### Finding the right substitution energy among point defects in crystals that contain gallium

Using GPAW with r2SCAN, we calculate the substitution energy of 11 point defects in crystals that contain gallium one at a time until one comes within 0.1 eV of -0.7 eV. For reference, the following table lists the distance to the site's neighbours of each candidate, taken from earlier calculations.

```
candidate    crystal structure                                                               defect  mean distance to neighbours (Å)
GaIn3Br3                 Pm-3m                                           Sn-doped, cell of 28 atoms                           3.0607
GaIn2Sb2As                P3m1                                           Sn-doped, cell of 24 atoms                           2.7239
AlGaSbAs                   R3m                                           Ge-doped, cell of 28 atoms                           2.6397
Al4GaInAs6                C222                                           Sb-doped, cell of 24 atoms                           2.6148
GaInSe3                    R32                                           Zn-doped, cell of 30 atoms                           2.6788
Ga2InBi2Sb                P3m1                                           Pb-doped, cell of 24 atoms                           3.0015
Al5GaAs6                  Pmm2                                            C-doped, cell of 24 atoms                           2.0155
Ga3AlAs4                 P-42m  Fe-doped, −1.2% biaxial strain in the (001) plane, cell of 32 atoms                           2.4256
Ga2CuAsSe2               I-4m2                                           Sn-doped, cell of 54 atoms                           2.5174
AlGa3SbAs3                Pmm2                                           Si-doped, cell of 32 atoms                           2.4177
Al4GaSb2As3               Imm2                                           Pb-doped, cell of 30 atoms                           2.8242
```

Looking at earlier results for point defects in crystals that contain gallium, a larger distance to the site's neighbours usually comes with a lower substitution energy. The search makes use of this.

We begin with Zn-doped GaInSe3, whose substitution energy comes out as 0.7 eV. Too high, so a larger distance to the site's neighbours is called for. The next choice is Sn-doped GaIn3Br3, at 3.0607 Å, and it yields -0.7 eV. This crystal fits the target of -0.7 eV, which ends the search.